At which thickness of a film with (0001) faces does the work function of In (P6_3/mmc) reach 3.707 eV, within 0.004 eV? This is answered by calculations with revPBE in GPAW 26.7.0. The crystal structures were relaxed beforehand with PBE. For this question, the available settings are 5.5, 8.3, 13.8 and 19.4 Å only.

We begin at 8.3 Å, which yields 3.813 eV. The result exceeds the target, but from one run alone the direction of change is unknown. A second run at 19.4 Å gives 3.697 eV. The results at 8.3 Å and 19.4 Å bracket the target. A run at 13.8 Å, between them, gives 3.708 eV. Since this value is within the tolerance, no further run is needed. In total, the search took three runs.